Target: a minimum direct gap of 3.792 eV for Na7LiB4O10 (P1), within 0.008 eV, reached by adjusting the biaxial strain in the (001) plane. Each run is a PBE calculation in SIESTA 5.4.2. Calculations are possible at -2, -1, 0, +1 and +2 % and at no other setting.

At 0 %, the first result is 3.753 eV. This is too low. With one run, the direction is not yet known, so a second run is made at -2 %, giving 3.837 eV. A straight line through the two latest results meets the target at about -0.9 %. The setting -1 % is taken as nearest and gives 3.797 eV. The target is met at -1 %, with 3.797 eV, after three runs.